Exercise: adjusting the strain along [001] under uniaxial stress to set the uniaxial stress of Si4Ge5Sn (I-4)

We look for the strain along [001] under uniaxial stress that brings the uniaxial stress of Si4Ge5Sn (I-4) to -0.7 GPa, with a tolerance of 0.1 GPa, using GFN1-xTB calculations in tblite. The runs are restricted to -1, -0.5, +0.5 and +1 %, and no other settings can be used.

The first run, at +1 %, gives 0.7 GPa. The current value is too high, and more stretching needs more tensile stress. This points towards +0.5 %, where the result is 0.4 GPa. A linear estimate from the last two runs puts the target at about -1.33 %. The nearest setting we can use is -1 %, giving -0.7 GPa. This is within the tolerance, so the search stops here.